This memo describes a search among 11 crystals that contain chromium for one with a maximum zone-centre phonon frequency without LO shift of 534 cm⁻¹, within 20 cm⁻¹. Candidates are calculated one by one with PET-OMAD-S in UPET. The following table summarises the mean nearest-neighbour distance of the candidates, taken from earlier calculations.

<table>
<tr><th>candidate</th><th>mean nearest-neighbour distance (Å)</th></tr>
<tr><td>CrIn6O12 (R-3)</td><td>1.98</td></tr>
<tr><td>VCr (CsCl type)</td><td>2.49</td></tr>
<tr><td>La2CrO6 (I-42m)</td><td>1.98</td></tr>
<tr><td>CaCrSe4 (I4_1/amd)</td><td>2.32</td></tr>
<tr><td>CaCrS4 (I4_1/amd)</td><td>2.19</td></tr>
<tr><td>CrMoO6 (P4mm)</td><td>1.70</td></tr>
<tr><td>CaCrO4 (I4_1/amd)</td><td>1.76</td></tr>
<tr><td>CrWMoTeSe12 (P4)</td><td>2.33</td></tr>
<tr><td>CrWMoTeS12 (P4)</td><td>2.17</td></tr>
<tr><td>Cr2MoO9 (Cmmm)</td><td>1.80</td></tr>
<tr><td>CrW3O12 (R-3)</td><td>1.86</td></tr>
</table>

Previous results for crystals that contain chromium suggest that a larger mean nearest-neighbour distance is mostly accompanied by a lower maximum zone-centre phonon frequency without LO shift. The next candidate is chosen on this basis.

For CrMoO6, the first candidate, the calculated maximum zone-centre phonon frequency without LO shift is 1047 cm⁻¹.

Since the result exceeds the target, the next candidate should have a larger mean nearest-neighbour distance. This is CaCrS4 (2.19 Å), which gives 538 cm⁻¹.

This is the crystal that was sought, and the search ends.